For Si2GeC (P-4m2), the biaxial strain in the (001) plane that gives a volume per atom of 15.13 Å³, within 0.03 Å³, is sought with PET-OMAD-S calculations in UPET 0.3.1. Runs can be made at -2, -1, 0, +1 and +2 % and at no other settings.

A first calculation at 0 % yields 14.98 Å³. The value so far is too low. Since stretching a crystal usually gives it more volume, the next run uses +2 %, which gives 15.29 Å³. On a straight line through the last two points, the target lies at about +1.0 %. A run at the nearest setting, +1 %, gives 15.15 Å³. The result lies within tolerance, and the search is complete after three runs.